Which of 14 crystals that contain copper has a bulk modulus of 50.82 GPa, within 7.00 GPa? The bulk modulus is calculated with PBEsol in the unnamed plane-wave code, one candidate at a time.

Earlier calculations give the volume per atom of each candidate:

| candidate | structure | volume per atom (Å³) |
|---|---|---|
| Cu3Pt2 | P-3m1 | 14.779 |
| Hf2CoCuGe2 | R3m | 16.454 |
| CuPd2Sb | P3m1 | 16.388 |
| CuAu2Sn3 | P-3m1 | 21.086 |
| TiAl2Cu | P3m1 | 14.870 |
| Zr4Ti4CuAg3 | I4mm | 18.092 |
| Nb2CuRu | I4/mmm | 14.909 |
| TiAlCuW | F-43m | 14.421 |
| Na2LiCuS2 | P-6m2 | 17.427 |
| ZrHfCu | I4mm | 18.393 |
| AlCuRu2 | Pmm2 | 13.118 |
| In2CuAsTe2 | I-4m2 | 29.141 |
| CuAgIrRu | P3m1 | 13.973 |
| Nb3AlCu2 | P4/mmm | 15.108 |

The choice is guided by earlier results for crystals that contain copper: where the volume per atom is larger, the bulk modulus is mostly lower.

With CuPd2Sb as the starting point, the result is 126.04 GPa. With the value too high, CuAu2Sn3 is tried next for its larger volume per atom of 21.086 Å³. Result: 90.00 GPa. Above target, so the search moves to a larger volume per atom: In2CuAsTe2 at 29.141 Å³ gives 52.39 GPa. That matches the target of 50.82 GPa, so this is the crystal the search was looking for. Total: three runs.